### Search over strain along [001] under uniaxial stress for a target minimum direct gap of SiGe2Sn (P-4m2)

The strain along [001] under uniaxial stress giving a minimum direct gap of 0.436 eV ± 0.010 eV for SiGe2Sn (P-4m2) is sought. Runs are made with HSE06 in VASP. Relaxation of the structures had been done with PBE in advance. The available settings are limited to 0, +1.2, +2.4 and +3.6 %.

The first run is made at 0 %. Result: 0.498 eV.

With the first value too high and the first setting already at the edge of the range, all remaining candidates lie on one side. The run at +1.2 % followed, giving 0.439 eV. This is within the tolerance, and the search ends.